## Finding the biaxial strain in the (100) plane that gives ZrHfCo6B (P4mm) a chosen maximum atomic spin moment

Our task is to find the biaxial strain in the (100) plane for which the maximum atomic spin moment of ZrHfCo6B (P4mm) comes to 0.755 μB, allowing a deviation of 0.006 μB. The calculations are done with PBE in VASP. The calculations can only be run at the following settings: -3.6, -2.4, -1.2 and 0 %.

Our first calculation is at 0 %. The result is 0.711 μB. With the starting setting at one extreme and its result too low, the remaining options all lay in one direction. Following that direction, −1.2 % was run next and gave 0.756 μB. At −1.2 % we get 0.756 μB, close enough to 0.755 μB, so the search ends after two runs. If we interpolate between the runs, the setting for exactly 0.755 μB comes out at about −1.17 %.